## Screening crystals that contain boron for a target transverse speed of sound

Using PBEsol in VASP 6.6.1, we calculate the transverse speed of sound of 9 crystals that contain boron one by one until we find a transverse speed of sound of 6.2 km/s within 0.1 km/s.

For each candidate we already have the mean atomic mass, which is shown here.

| candidate | mean atomic mass (u) |
|---|---|
| SrSnB2O6 (R-3) | 32 |
| Hf3PbB (Pm-3m) | 151 |
| GaInBN3 (Imm2) | 40 |
| GaB3Sb4 (Amm2) | 74 |
| In2BSb2As (I-4m2) | 93 |
| Ti4BN3 (Pm-3m) | 31 |
| AlBPN (R3m) | 21 |
| BPS3O (P1) | 26 |
| TaB (rock salt) | 96 |

In earlier work on crystals that contain boron, crystals with a higher mean atomic mass mostly had a lower transverse speed of sound. We rely on this trend, within crystals that contain boron, to pick the next candidate.

The first candidate is GaB3Sb4, and its transverse speed of sound comes out as 3.1 km/s. The result is below target, so AlBPN, with a lower mean atomic mass of 21 u, is next. It gives 6.2 km/s. We have found the crystal we were looking for, after two runs.